# The biaxial strain in the (0001) plane that gives Sc3AlGa2N6 (P3m1) a chosen density

Runs with PBE in VASP search for the biaxial strain in the (0001) plane that brings the density of Sc3AlGa2N6 (P3m1) to 4.049 g/cm³, within 0.008 g/cm³. Runs are possible only at -1.5, 0, +1.5 and +3 %.

Run one: 0 %, giving 4.099 g/cm³.

Current value: too high. It is known that stretching a crystal usually lowers its density. Accordingly, +1.5 % comes next and gives 4.044 g/cm³.

That is within the tolerance of the target, so the search ends.

Exactly 4.049 g/cm³ lies at about +1.36 %, interpolating between runs.